To identify which of 12 crystals that contain tin reaches an effective electron mass of 0.353 mₑ, within 0.030 mₑ, the candidates are calculated in turn with PBEsol in SIESTA.

The table below lists the band gap of the candidates as known from earlier calculations.

| candidate | band gap (eV) |
|---|---|
| Sc2Sn2O7 (C2/m) | 2.49 |
| SnC (P3m1) | 1.11 |
| SrMoSnO6 (P312) | 1.88 |
| Ti2SnPb3O9 (Cm) | 2.26 |
| HfSn3O8 (Cmmm) | 1.64 |
| SiGeSn2O8 (C2/m) | 0.92 |
| HfSnPb2O6 (Pmm2) | 2.24 |
| SnC2O6 (C2) | 2.64 |
| HfSnO4 (P4/nbm) | 2.64 |
| Cs2SnF6 (Fm-3m) | 5.41 |
| Zr2SiSnO8 (Amm2) | 1.56 |
| TiSnO4 (Pnc2) | 2.72 |

It is known from earlier results for crystals that contain tin that the effective electron mass is mostly larger when the band gap is larger. The search is directed accordingly.

1. The search starts with TiSnO4, giving 1.001 mₑ.
2. Too high a value is obtained, so the search moves to a smaller band gap. For SiGeSn2O8, with 0.92 eV, the result is 0.205 mₑ.
3. A straight line through the last two results places the target at a band gap of about 1.25 eV. Of the remaining candidates, SnC comes nearest (1.11 eV) and gives 0.099 mₑ.
4. Contrary to the rule of thumb, SnC gives a value further from the target, which shows that the band gap is not the only factor. The search goes on. As the value is too low, SrMoSnO6 is calculated next, its band gap being larger at 1.88 eV. The result is 0.694 mₑ.
5. A band gap of about 1.44 eV is estimated for the target by a straight line through the last two points. Zr2SiSnO8, with 1.56 eV, comes nearest and yields 0.347 mₑ.

This crystal matches the target of 0.353 mₑ, and the search is stopped.